**Locating the biaxial strain in the (0001) plane at which BaTiO3 (R3m) attains a target in-plane stress**

The aim is to find the biaxial strain in the (0001) plane that brings the in-plane stress of BaTiO3 (R3m) to −5.6 GPa with a tolerance of 1.0 GPa. Calculations are carried out at the PBEsol level in VASP. Runs are available exclusively at -3, -1.5, +1.5 and +3 %, and no intermediate settings were examined.

The first calculation, at +3 %, gives 8.1 GPa.

The result to date is too high. It is established that more stretching needs more tensile stress, so the search continues with −1.5 %, for which a value of −5.4 GPa is obtained.

This value meets the target within the tolerance, and no further calculations are required.